### Searching crystals of space group I-42d for a target cohesive energy

The target is a cohesive energy of 3.07 eV/atom, within 0.06 eV/atom, and the candidates are 9 crystals of space group I-42d. Calculations with Hartree-Fock in VASP 6.6.1 are run for one candidate after another. The calculations start from structures that were relaxed earlier with r2SCAN. The mean atomic mass of each candidate is already known and is listed below.

```
candidate  mean atomic mass (u)
CuBS2                     34.62
AgPN2                     41.71
SnS2                      60.94
SnSe2                     92.22
CuPN2                     30.63
AgAsN2                    52.70
LiBS2                     20.47
LiAlO2                    16.48
NaPN2                     20.49
```

Earlier results for crystals of space group I-42d show that those with a higher mean atomic mass mostly have a lower cohesive energy. The next candidate is chosen with this in mind. For the first candidate, CuPN2, the calculation gives 2.05 eV/atom. Since the value is too low, a candidate with a lower mean atomic mass is chosen next. This is LiAlO2, whose mean atomic mass is 16.48 u, and its result is 4.05 eV/atom. By a straight line through the two latest results, the target lies near a mean atomic mass of 23.41 u. So next is NaPN2, at 20.49 u: 2.25 eV/atom. To bring the value up, the next candidate should have a lower mean atomic mass. The choice is LiBS2, at 20.47 u, which gives 2.90 eV/atom. The search ends here without a match. Judging by the results so far and the rule that guided the search, the wanted crystal should have a mean atomic mass between 16.48 u and 20.47 u, yet none of the untried candidates falls in that range. The closest result came from LiBS2, at 2.90 eV/atom.